Biaxial strain in the (010) plane as a control on the volume per atom of Na3WN3 (Cc)

This section traces a search for the biaxial strain in the (010) plane at which the volume per atom of Na3WN3 (Cc) equals 15.81 Å³, within 0.01 Å³, based on PBE calculations performed in VASP. Calculations are available only at the following settings: 0, +0.5, +1 and +1.5 %.

Starting at +1.5 %, the result is 15.97 Å³. The current value is too high, and the physics offers a clear guide here: stretching a crystal usually gives it more volume. Following this, the search turns to +0.5 %, where the value is 15.81 Å³. With the result now inside the tolerance, the search ends. It required two runs in all.